At which pressure does the lattice parameter a of ZrAl3 (I4/mmm) come to 3.99 Å, within 0.01 Å? This is determined by calculations with PET-OMat-S in UPET. The search is confined to 0, 2, 4, 6 and 8 GPa, since runs are possible at these settings only.

At 8 GPa, the first calculation yields 3.92 Å. Status: the value is too low. It is known that pressure usually shortens the lattice parameters. Setting 6 GPa lies on the side this indicates, and its result is 3.94 Å. The value moved toward the target without reaching it. A run further on, at 4 GPa, yields 3.96 Å. Not far enough yet. At 2 GPa, further along, the value is 3.99 Å. The search ends here, since the result is close enough to the target. Total: four runs.